The volume per atom of LiInO (P4/mmm) is to be brought to 14.068 Å³, within 0.030 Å³, by choice of the biaxial strain in the (110) plane. Runs at several settings are calculated with PBEsol in SIESTA 5.4.2. No settings other than 0, +1.5, +3 and +4.5 % are accessible for the runs.

The first run is made at 0 %, and 13.441 Å³ is obtained. It is known that stretching a crystal usually gives it more volume. With the current value too low, the search was therefore moved to +1.5 %, which gave 13.627 Å³.

About +5.1 % is obtained as a linear estimate from the last two runs. +4.5 % is the nearest setting available, and 14.053 Å³ is found there. This result is accepted, as it falls within the tolerance of the target. The search required three runs.